Calculations with HSE06@PBE in GPAW were used to establish the thickness of a hydrogen-capped film with (110) faces at which SiC (zinc blende) attained a band gap of 3.01 eV, with a tolerance of 0.02 eV. Structural relaxation had been carried out beforehand with r2SCAN, and those structures were used without change. The grid of settings comprised 4.6, 6.2, 7.7 and 9.2 Å only.

The first run, at 6.2 Å, gave 3.44 eV. The result exceeded the target. With only one point available, the direction of change was unknown, and a further run at 9.2 Å gave 2.98 eV. Since the results at 6.2 Å and 9.2 Å bracketed the target, 7.7 Å was chosen next and gave 3.02 eV. The result met the target of 3.01 eV within the tolerance, so no further runs were made.